Among 13 films that contain oxygen, a crystal with an electron affinity of 2.04 eV, within 0.10 eV, is sought. Calculations with HSE06@PBE in GPAW 26.7.0 are carried out for one candidate after another. The structures used here were obtained beforehand by relaxation with PBE.

Values of the band gap from earlier calculations are given below for all candidates.

```
candidate       crystal structure                     film  band gap (eV)
ZrO2(100)                P4_2/nmc                   10.9 Å          5.482
Ge2N2O(110)                  Imm2                    5.9 Å          2.569
ZnO(11-20)               wurtzite                    8.2 Å          2.946
MgBeO2(11-20)                P3m1                    6.1 Å          5.115
SiGeO4(010)              P2_12_12                    7.0 Å          4.548
Li2SO4(001)                P2_1/c                    8.0 Å          7.410
LiNbO3(10-11)                 R-3                   17.3 Å          5.590
AlGa2InO6(100)                  –  12 Å, In at the surface          3.816
AlBiO3(001)                  C2/m                   13.5 Å          2.812
ZnBeO2(11-20)                P3m1                    4.5 Å          4.361
Ba2LaTaO6(010)               C2/m                    6.1 Å          3.653
GaPO4(100)                    I-4                    7.5 Å          4.847
NaYO2(11-20)                 R-3m                    3.4 Å          4.054
```

Earlier results for films that contain oxygen show that those with a larger band gap mostly have a smaller electron affinity. This was used to guide the choice of candidates.

For the first candidate, NaYO2(11-20), a value of 1.52 eV is found. The last value lies below the target. Moving to a smaller band gap, Ba2LaTaO6(010) (3.653 eV) is calculated, and 2.05 eV is obtained. The target 2.04 eV is thereby met, so this crystal was taken as the one looked for.